Setting share of Al replaced by Ga so that AlTe (single layer) has the wanted ionisation energy

At which share of Al replaced by Ga does the ionisation energy of AlTe (single layer) reach 5.199 eV, within 0.003 eV? We answer this with r2SCAN calculations in GPAW 26.7.0. Only the settings 0, 25, 50, 75 and 100 % are available, so the search is limited to these values.

The first run, at 0 %, gives 5.010 eV. The value from the first run, made at the extreme setting, is too low. With only one direction left, we take 50 % next. The result is 5.174 eV. We keep going in the same direction, to 75 %, since the last step did not go far enough. The result is 5.192 eV. This moved in the right direction, though not far enough. The next run is further on, at 100 %, and gives 5.199 eV. That result is close enough to the target of 5.199 eV, and we stop after four runs.